### Volume per atom of crystals that contain palladium: search for a set value

Of 10 crystals that contain palladium, one with a volume per atom of 13.32 Å³, within 0.20 Å³, is sought. Each candidate is calculated in turn with PBE in VASP. Already available for all candidates is the mean atomic mass:

```
candidate      structure  mean atomic mass (u)
AgAu4Pd            P-6m2                   167
Pd2Pt          CdI2 type                   136
CoPd                Imma                    83
Li2Pd4BiAsO8        P4mm                    53
NiPdGe2           P2_1/c                    78
AuPd3         Cu3Au type                   129
Pd3Pt3Si2           Pmmm                   120
Ni3Pd2PtSi3         Amm2                    74
PdPt3Sb8             R-3                   139
CaMn4Pd           Cmc2_1                    61
```

For crystals that contain palladium, earlier results indicate that mean atomic mass and volume per atom mostly rise together: a higher mean atomic mass usually means a larger volume per atom. The next candidate is picked on this basis.

Starting with CaMn4Pd, the volume per atom comes out as 17.70 Å³.

Too high. Next candidate, lower in mean atomic mass: Li2Pd4BiAsO8 (53 u), with 13.19 Å³.

This crystal is the one sought, and the search ends.